We want to find the biaxial strain in the (001) plane at which Al2AsP (P-4m2) has a volume per atom of 21.945 Å³, with a tolerance of 0.030 Å³. To do this, we run PBE calculations in CP2K 2026.2 at several settings. Only a fixed set of settings is available for the runs, namely -1, 0, +1 and +2 %.

At +1 %, the starting point, the calculation yields 22.431 Å³.

The result so far is too high. Since stretching a crystal usually gives it more volume, the next setting should lie on the side that corrects this, so we ran -1 %, which gave 21.956 Å³. The value is within the tolerance, which completes the search after two runs.